Which of 14 films with (10-11) faces has a surface energy of 2.350 J/m², to within 0.090 J/m²? The surface energy is obtained candidate by candidate from PET-OMAD-S calculations in UPET. Each candidate's mean nearest-neighbour distance has been determined in earlier calculations. The values are as follows.

| candidate | crystal structure | film | mean nearest-neighbour distance (Å) |
|---|---|---|---|
| Ga2Se3(10-11) | R-3c | 8.0 Å | 2.462 |
| Li2ZrN2(10-11) | P-3m1 | 5.0 Å | 2.052 |
| Li3Ga2(10-11) | R-3m | 10.9 Å | 2.632 |
| Mg3P2(10-11) | P-3m1 | 12.5 Å | 2.511 |
| Y2C(10-11) | R-3m | 9.1 Å | 2.380 |
| SiC4(10-11) | R-3m | 9.5 Å | 1.577 |
| Ga3Ge2(10-11) | R-3m | 5.3 Å | 2.606 |
| LaAu2(10-11) | P6/mmm | 8.1 Å | 2.884 |
| Ba2N(10-11) | R-3m | 10.1 Å | 2.612 |
| AlB2(10-11) | P6/mmm | 12.2 Å | 1.906 |
| Li3Al2(10-11) | R-3m | 11.1 Å | 2.713 |
| InAuSn(10-11) | R-3m | 8.0 Å | 2.737 |
| CdIr4(10-11) | R-3m | 4.7 Å | 2.557 |
| SnSb2Te2S2(10-11) | R-3m | 3.5 Å | 2.659 |

In earlier work on films with (10-11) faces, crystals with a larger mean nearest-neighbour distance were mostly found to have a lower surface energy. The search uses this tendency to select candidates.

Calculated first, AlB2(10-11) has a surface energy of 1.683 J/m². As the result falls short of the target, the next candidate has a smaller mean nearest-neighbour distance. This is SiC4(10-11), at 1.577 Å, which gives 2.352 J/m². This crystal is therefore the one sought, and the search ends.